### Finding a target maximum zone-centre phonon frequency without LO shift among crystals of two elements

The aim was to find which of 10 crystals of two elements had a maximum zone-centre phonon frequency without LO shift of 326.55 cm⁻¹, within 20.00 cm⁻¹. The maximum zone-centre phonon frequency without LO shift was calculated for one candidate at a time with PET-OMAD-S in UPET 0.3.1.

The table below gives the known mean atomic mass of each candidate.

| candidate | structure | mean atomic mass (u) |
|---|---|---|
| LaPt2 | cubic Laves | 176 |
| Li2Te | antifluorite | 47 |
| ReMo2 | Fmmm | 126 |
| PbF2 | fluorite | 82 |
| V2C | CdI2 type | 38 |
| CuPt | WC type | 129 |
| CuSn | NiAs type | 91 |
| MoB | Cmcm | 53 |
| LaPd3 | Cu3Au type | 115 |
| HgTe | P3_221 | 164 |

Earlier results for crystals of two elements showed that those with a higher mean atomic mass mostly had a lower maximum zone-centre phonon frequency without LO shift. This guided the choice of candidates.

First, HgTe was calculated, giving 168.71 cm⁻¹. To raise the value, a lower mean atomic mass was needed. ReMo2, with a mean atomic mass of 126 u, came next and gave 238.09 cm⁻¹. The straight line through the two latest results met the target at a mean atomic mass of about 78 u, and PbF2, at 82 u, was the nearest candidate left. It gave 238.54 cm⁻¹. Being too low, this pointed to a crystal with a lower mean atomic mass. The choice was Li2Te, with 47 u, and it gave 299.96 cm⁻¹. This was too low, so a crystal with a lower mean atomic mass came next: V2C, with a mean atomic mass of 38 u. It gave 697.38 cm⁻¹. The search ended without a match. Based on the results obtained and the rule that guided the search, the wanted crystal was expected to have a mean atomic mass between 38 u and 47 u, but none of the untried candidates fell in that range. The closest result was that of Li2Te, at 299.96 cm⁻¹.